The aim here is to find the share of Al replaced by Ga at which Al3InO6 (R3) has a band gap of 3.67 eV, give or take 0.08 eV, using calculations with PBEsol in FLEUR MaX-R8.1. Any answer has to come from a short list, since runs are available at 0, 33.3, 66.7 and 100 % and nowhere in between.

Starting at 66.7 %, we obtain 2.61 eV. The value falls short of the target. With only one point, the direction is not yet clear, so we try 33.3 % next, which yields 3.15 eV. If the last two results are joined by a straight line, the target lies at about 1 %. The nearest setting available, 0 %, gives 3.64 eV. Close enough to the target of 3.67 eV, that result ends the search.